# HfGeSe4 (I4_1/a): the strain along [100] under uniaxial stress required for a prescribed volume per atom

Calculations at the r2SCAN level in the unnamed code were used to locate the strain along [100] under uniaxial stress at which HfGeSe4 (I4_1/a) attains a volume per atom of 22.727 Å³, to within 0.020 Å³. Runs can be carried out only at -1.2, 0, +1.2 and +2.4 %, with no intermediate settings.

The search starts at 0 % with a result of 22.830 Å³.

It is known that stretching a crystal usually gives it more volume. As the value reached so far is too high, the search moves to the side this points to, where -1.2 % gives 22.726 Å³.

This value is within the tolerance, so the search ends after two runs.

By interpolating between the calculated points, we estimate that exactly 22.727 Å³ is reached near -1.19 %.